The question was at which strain along [1-100] under uniaxial stress the volume per atom of InBO3 (R-3c) comes to 10.597 Å³, within 0.006 Å³. We answered it with r2SCAN calculations in VASP 6.6.1. Only the settings -2, -1, 0, +1 and +2 % can be computed.

At 0 %, the first calculation gave 10.535 Å³. So far the result is too low. It is known that stretching a crystal usually gives it more volume. The search therefore moves to +2 %. There the value is 10.594 Å³. This lies within the tolerance of the target value. No further runs are needed.